The question addressed here was at which biaxial strain in the (0001) plane the density of WMoSe2S2 (P3m1) would equal 7.44 g/cm³ to within 0.02 g/cm³. It was answered with PBE+D3(BJ) calculations in VASP. The grid of settings comprised 0, +1, +2 and +3 % only.

A first calculation was made at 0 % and gave 7.49 g/cm³. The result was too high. It is known that stretching a crystal usually lowers its density. The search therefore moved to +1 %, and this run gave 7.37 g/cm³. The search ended without a suitable setting. The results for the neighbouring settings 0 % and +1 % bracketed the target of 7.44 g/cm³, yet both lay outside the tolerance. Of the two, 0 % came closest, giving 7.49 g/cm³, and a straight line between them reached the target at roughly +0.4 %.